Calculations with LDA in FLEUR are used to search 9 crystals that contain cadmium for one with an effective electron mass of 0.111 mₑ, within 0.010 mₑ. Only one candidate is calculated at a time. All structures used here had been relaxed beforehand, with PBE. The following values of the minimum direct gap are available from earlier calculations.

```
candidate      structure  minimum direct gap (eV)
BeCdSi2P4            I-4                     1.36
CaCdF4              Pmmn                     3.90
CdS          zinc blende                     0.75
MgCd2Se2S           Imm2                     0.95
Mg2Cd2TeSe3         P3m1                     0.67
CdPbTeS              R3m                     1.22
ZnCdTe2            P-4m2                     0.48
Cd2PbF6           I4/mmm                     3.13
CdPb2Cl6          I4/mmm                     2.18
```

Earlier results for crystals that contain cadmium show that those with a larger minimum direct gap mostly have a larger effective electron mass. This is used to guide the choice of the next candidate. Cd2PbF6 is calculated first. The result is 0.440 mₑ. This is too high, so a crystal with a smaller minimum direct gap is taken next: MgCd2Se2S, whose minimum direct gap is 0.95 eV. It gives 0.110 mₑ. The crystal sought has thus been found, after two runs.